The task is to find the biaxial strain in the (0001) plane at which In2S3 (R-3m) has a density of 4.910 g/cm³, to within 0.008 g/cm³. Calculations with r2SCAN+rVV10, performed in VASP, provide the answer. Calculations can be carried out only at the following settings: -1.5, -0.75, 0, +0.75 and +1.5 %.

We begin at 0 % and obtain 4.823 g/cm³. It is known that stretching a crystal usually lowers its density. With the present value too low, the search therefore continues with -1.5 %, and the result is 4.906 g/cm³. This agrees with the target of 4.910 g/cm³ within the tolerance, which concludes the search after two runs.